Among 15 crystals of three elements, we seek one whose density is 12.9 g/cm³, to within 0.2 g/cm³. Runs in VASP with PBE give the density candidate by candidate. The mean atomic mass of each candidate, known beforehand, appears below.

<table>
<tr><th>candidate</th><th>structure</th><th>mean atomic mass (u)</th></tr>
<tr><td>BePdP3</td><td>P4mm</td><td>41.67</td></tr>
<tr><td>NbWS4</td><td>P-43m</td><td>67.50</td></tr>
<tr><td>Ag2BrCl</td><td>R-3m</td><td>82.77</td></tr>
<tr><td>La2Hf2O</td><td>P-3m1</td><td>130.16</td></tr>
<tr><td>ZnCd3Te4</td><td>P-4m2</td><td>114.13</td></tr>
<tr><td>HfGa2As2</td><td>P6/mmm</td><td>93.56</td></tr>
<tr><td>Cd2TeO</td><td>P6/mmm</td><td>92.10</td></tr>
<tr><td>Al3BP4</td><td>Pmm2</td><td>26.96</td></tr>
<tr><td>Be2SeO2</td><td>P-6m2</td><td>25.80</td></tr>
<tr><td>PrMgH</td><td>P4/mmm</td><td>55.41</td></tr>
<tr><td>ZrPb2O3</td><td>P4/mmm</td><td>92.27</td></tr>
<tr><td>TiGaSe3</td><td>P4/mmm</td><td>70.90</td></tr>
<tr><td>Li2Zn3S</td><td>P6/mmm</td><td>40.35</td></tr>
<tr><td>NbPdRe3</td><td>cubic perovskite</td><td>151.59</td></tr>
<tr><td>Al3InN4</td><td>I4/mmm</td><td>31.47</td></tr>
</table>

The choice follows a trend seen in earlier results for crystals of three elements. Those with a higher mean atomic mass mostly have a higher density. The first candidate is NbWS4, with a density of 4.7 g/cm³. The value is too low. Next comes NbPdRe3, with a higher mean atomic mass of 151.59 u, and it gives 12.8 g/cm³. This is the crystal sought. The search takes two runs in all.